## Screening sheets that contain oxygen by effective electron mass

Among 12 sheets that contain oxygen, the aim was to find one whose effective electron mass is 0.500 mₑ, give or take 0.080 mₑ. Each candidate was calculated in turn with rev-vdW-DF2, using Quantum ESPRESSO. The candidates' band gaps, from calculations done earlier, are set out in this table:

```
candidate          form  band gap (eV)
BiIO       single layer           1.46
MgSnO2         3 layers           1.28
CdH2O2         4 layers           1.73
Hg2MoO4        2 layers           1.99
ZnPtO2     single layer           0.70
PbC2O4     single layer           3.03
GeSiO3         2 layers           3.25
As3H5O10       2 layers           3.18
LiSbO2     single layer           1.66
V2Sn3O8        3 layers           2.07
Tl4O3      single layer           1.10
WMo3O12    single layer           1.12
```

For sheets that contain oxygen, previous results suggest that where the band gap is larger, the effective electron mass is mostly larger too. I let that guide the search. First up was WMo3O12, at 0.304 mₑ. Being below the target, this pointed towards a larger band gap, so I took MgSnO2 next, with a band gap of 1.28 eV, and got 0.525 mₑ. This crystal fits the target, so no further candidates needed checking.